At which biaxial strain in the (100) plane does the volume per atom of BaSr2Ti3O9 (P4/mmm) hit 13.030 Å³, within 0.030 Å³? We find out by running MACE-MPA-0 calculations in MACE. We can run the calculations at 0, +1, +2 and +3 % and at no other settings.

Our first run is at 0 %. It comes out at 12.544 Å³. So far the result is too low. We know that stretching a crystal usually gives it more volume, so that points to +2 % as the next setting. It gives 12.874 Å³. A straight line through the last two runs reaches the target at about +2.9 %. The nearest available setting is +3 %, which gives 13.048 Å³. Done. At +3 % the result is 13.048 Å³, close enough to 13.030 Å³, and it took three runs.

The table below lists every run from this memo in the order it was carried out.

```
strain (%),volume per atom (Å³)
0,12.544
2,12.874
3,13.048
```